This section looks for the biaxial strain in the (001) plane at which the mean nearest-neighbour distance of Pb4SeS3 (Pmmm) comes to 2.91 Å (to within 0.01 Å). The calculations use PBEsol in VASP 6.6.1. Runs are possible at -3.6, -2.4, -1.2 and 0 % and at no other settings.

Starting at -1.2 %, we obtain 2.94 Å.

The value so far is too high. Since stretching a crystal usually moves its atoms apart, the next setting to try is -3.6 %, which gives 2.87 Å.

The last two points, joined by a straight line, reach the target at about -2.2 %. The closest available setting, -2.4 %, gives 2.91 Å.

Since this is close enough to 2.91 Å, the search ends at this point.